How the volume per atom of KCaNbWO6 (F-43m) depends on pressure: status of the search

This part concerns KCaNbWO6 (F-43m). Using PBE calculations in Quantum ESPRESSO, I search for the pressure at which its volume per atom is 12.21 Å³, give or take 0.03 Å³. My runs are restricted to 0, 2.5, 5, 7.5 and 10 GPa.

My first calculation was at 7.5 GPa. The result is 12.29 Å³. The value so far was too high. Since pressure lowers the volume per atom, I moved to 10 GPa, on the side this points to, and obtained 12.15 Å³. I end this search without a setting that fits. The results for the neighbouring settings 7.5 GPa and 10 GPa lie on either side of 12.21 Å³, yet both fall outside the tolerance. I report 10 GPa as the closest, with 12.15 Å³, and note that a straight line between the two results would reach the target at about 8.9 GPa.